This search runs through 13 crystals that contain magnesium, one calculation at a time, until one has a volume per atom of 16.3 Å³, within 0.7 Å³. All calculations use PBE in VASP 6.6.1. The following table shows the mean atomic mass of each candidate, a property available before the search begins.

```
candidate   structure  mean atomic mass (u)
LiMgCl2         P-4m2                  25.5
MgCl6           Fm-3m                  33.9
MgCd3O4         Pm-3m                  53.2
MgZn2Te3       P6_3mc                  89.6
Mg2O             R-3m                  21.5
MgSnO2           C2/c                  43.8
Mg3CdSe2O2       P3m1                  46.9
Mg3PbAs         Pm-3m                  71.0
MgTeF6          Pm-3m                  33.2
Mg3CdSe4           Pm                  62.7
MgSI            P-6m2                  61.1
Mg3Cd2Te3        R-3m                  85.1
MgCdO           P-6m2                  50.9
```

In earlier results for crystals that contain magnesium, the mean atomic mass and the volume per atom have mostly risen together, so that a higher mean atomic mass meant a larger volume per atom. The search follows this trend.

We start with Mg3PbAs. Its volume per atom is 26.0 Å³. The last result lies above the target, which calls for a lower mean atomic mass. The candidate MgSnO2, at 43.8 u, yields 16.4 Å³. The target of 16.3 Å³ has now been reached closely enough, and this crystal ends the search after two runs.